### Tuning the volume per atom of SiO2 (P6_3/mmc) through the share of Si replaced by Ti

To see where the volume per atom of SiO2 (P6_3/mmc) comes to 24.232 Å³ within 0.400 Å³, I varied the share of Si replaced by Ti and calculated each case with HSE06 in VASP. Any run I do has to be at one of 0, 25, 50, 75 and 100 %, as no other settings are possible.

I started at 0 % and got 16.857 Å³. The value from my first run was too low, and that run had used the last setting available in that direction. That left one side only, so I tried 50 % and got 20.310 Å³. I was heading the right way but hadn't reached the target, so I tried 75 % next. The result was 22.050 Å³. The direction was right but the step too small, so the next run was at 100 %, which gave 23.982 Å³. Close enough to the target, so I stopped here.